This report covers a search for the biaxial strain in the (0001) plane that gives CaLiP (P-62m) a mean nearest-neighbour distance of 2.746 Å within 0.002 Å, based on PBEsol calculations in Quantum ESPRESSO. Runs can only be made at the following settings: -1, 0, +1 and +2 %.

At 0 %, the first calculation yields 2.735 Å. Status: the value is too low. It is known that stretching a crystal usually moves its atoms apart. Setting +1 % lies on the side this indicates, and its result is 2.745 Å. This agrees with the target within tolerance, which ends the search.